### Searching crystals that contain tantalum for a chosen density of states near the Fermi level

We search among 16 crystals that contain tantalum for one with a density of states near the Fermi level of 0.20 states/eV per atom. A difference of 0.03 states/eV per atom is allowed. Each candidate is calculated in turn with PBE in VASP. For each candidate, earlier calculations provide the mean nearest-neighbour distance. The following table collects them.

| candidate | structure | mean nearest-neighbour distance (Å) |
|---|---|---|
| TaNb3B3C | R3m | 2.2805 |
| Ta2Te5 | I4/mmm | 2.6487 |
| TiTa2N3 | P-6 | 2.0747 |
| TaMo4 | Fmmm | 2.7309 |
| TaNbW2 | P2/m | 2.7972 |
| Ba2TaSnO6 | P4/mmm | 2.2332 |
| Sr2TaRuO6 | P4/mmm | 2.1340 |
| Ta2VN3 | P-6 | 2.0616 |
| ZrTaNbO6 | P3m1 | 2.1207 |
| TaAgRu2 | Heusler | 2.7302 |
| TaAlRu2 | P4/mmm | 2.6710 |
| TaMo | R-3m | 2.7607 |
| Hf2TaNiSi4 | Pm | 2.4721 |
| TaGeSnC | P3m1 | 2.2314 |
| HfTa2NbSi4 | Pmm2 | 2.6620 |
| Ta4NbC5 | I4/mmm | 2.2323 |

The mean nearest-neighbour distance helps us here. In earlier results for crystals that contain tantalum, crystals with a larger mean nearest-neighbour distance mostly also had a higher density of states near the Fermi level.

The search begins with Ta4NbC5, which gives 0.32 states/eV per atom. Too high. We need a smaller mean nearest-neighbour distance, so we take Sr2TaRuO6 (2.1340 Å). It gives 0.26 states/eV per atom. The value is above the target. Next comes TiTa2N3, whose mean nearest-neighbour distance is smaller at 2.0747 Å. The result is 0.25 states/eV per atom. The result is too high. A crystal with a smaller mean nearest-neighbour distance should help. We choose Ta2VN3, at 2.0616 Å, and get 0.20 states/eV per atom. This crystal meets the target of 0.20 states/eV per atom. The search ends after four runs.